The minimum direct gap of K2NaAlF6 (Fm-3m) as the biaxial strain in the (111) plane is varied

Using PBEsol in the unnamed code, we searched for the biaxial strain in the (111) plane at which K2NaAlF6 (Fm-3m) has a minimum direct gap of 7.14 eV, within 0.01 eV. Only -2, -1, 0, +1 and +2 % are available as settings for the runs.

A first calculation at 0 % yields 7.03 eV. The value falls short of the target. A second run at −1 % gives 7.11 eV.

We went further in the same direction, to −2 %. This gives 7.18 eV. No setting met the tolerance. The target of 7.14 eV lies between the results for −2 % and −1 %, which are neighbouring settings, but neither result is close enough. The closest is −1 %, with 7.11 eV. A straight line between the two results reaches the target at about −1.4 %.